Calculations with PBEsol in Quantum ESPRESSO were used to find the pressure that brought the volume per atom of Co2Pd2IrSi5 (P4mm) to 11.997 Å³, within 0.020 Å³. We could run the calculations at 0, 3, 6 and 9 GPa, and at no other settings.

The series began at 0 GPa, with a result of 12.306 Å³. Since the value was too high and pressure lowers the volume per atom, the setting was moved to 3 GPa. That run gave 12.139 Å³. Fitting a straight line to the last two runs gave about 5.6 GPa. The closest setting on hand, 6 GPa, was run next and gave 11.985 Å³. That met the target within the tolerance. The search was closed after three runs.